The question is which biaxial strain in the (001) plane brings the mean nearest-neighbour distance of ZnS (zinc blende) to 2.3736 Å, within 0.0008 Å. Calculations with PBE in CP2K answer it. Runs are possible only at 0, +0.8, +1.6 and +2.4 %.

Starting at 0 % yields 2.3626 Å. So far the result is too low. Since stretching a crystal usually moves its atoms apart, the next setting is +0.8 %. It gave 2.3679 Å. Fitting a straight line to the last two points puts the target at about +1.66 %. The run at +1.6 %, the nearest option, gives 2.3733 Å. The value falls inside the tolerance. The search took three runs in all.